To find an electron affinity of 3.92 eV within 0.03 eV among 12 films that contain arsenic, candidates are calculated one at a time with HSE06 in VASP 6.6.1. Prior to these calculations, the structures were relaxed with r2SCAN.

From earlier calculations, the candidates have the following band gaps.

| candidate | crystal structure | film | band gap (eV) |
|---|---|---|---|
| AlGa2Sb2As(11-20) | P3m1 | 6.4 Å | 0.747 |
| Al2CuAsSe2(100) | I-4m2 | 3.9 Å | 1.824 |
| KSn2AsBr2(11-20) | P-6m2 | 4.2 Å | 1.771 |
| GaIn4As5(11-20) | R3m | 8.5 Å | 1.532 |
| TaAs(110) | I4_1md | 6.1 Å | 0.151 |
| Al4Sb3As(11-20) | R3m | 8.5 Å | 1.484 |
| In3SbAsP(010) | Cm | 6.5 Å | 1.048 |
| In3Sb2As(010) | Imm2 | 20.3 Å | 0.708 |
| Al5SbAs3P(11-20) | R3m | 4.0 Å | 2.643 |
| Ga4BSb2As3(11-20) | R3m | 8.0 Å | 1.112 |
| ZnSnAs2(110) | I-42d | 10.3 Å | 0.919 |
| InAs(110) | zinc blende | 17.2 Å | 1.031 |

Earlier results for films that contain arsenic show that those with a larger band gap mostly have a smaller electron affinity, which guides the choice.

The first candidate, GaIn4As5(11-20), gives 3.78 eV.

Too low. The next candidate has a smaller band gap: Al4Sb3As(11-20), at 1.484 eV, gives 3.92 eV.

It is thus the crystal sought, identified after two runs.